A transverse speed of sound of 2.073 km/s, within 0.030 km/s, is looked for among 12 crystals of space group P-4m2. Candidates are calculated singly with PBEsol in GPAW.

The mean nearest-neighbour distance of each candidate, known from earlier calculations, is listed in the table below.

```
candidate    mean nearest-neighbour distance (Å)
In3AgSb2Te2                                 2.78
GaAgSe2                                     2.49
MgHgS2                                      2.47
CsKCdSe2                                    3.00
Be4Te3Se                                    2.36
GaTlSb2                                     2.72
In3AgP2Te2                                  2.62
ZnHgS2                                      2.39
In3AgAs2Te2                                 2.67
ScAlP2                                      2.43
Co2NCl                                      1.92
Zn2TeS                                      2.42
```

Previous calculations on crystals of space group P-4m2 mostly show a lower transverse speed of sound for those with a larger mean nearest-neighbour distance. The search was guided accordingly.

A first calculation for GaTlSb2 yields 1.754 km/s. The result is below the target. GaAgSe2, whose mean nearest-neighbour distance is smaller (2.49 Å), is calculated next, and 1.781 km/s is obtained. With the result below the target, Be4Te3Se is calculated next, as its mean nearest-neighbour distance of 2.36 Å is smaller. This yields 2.934 km/s. Following a straight line through the last two results, a mean nearest-neighbour distance of about 2.46 Å should fit. MgHgS2, with 2.47 Å, is the nearest remaining and gives 1.809 km/s. Fitting a straight line to the last two results gives a mean nearest-neighbour distance of about 2.44 Å. So ScAlP2 is next, at 2.43 Å. Its result is 2.061 km/s. With this, the sought crystal is found, and no further candidates were calculated.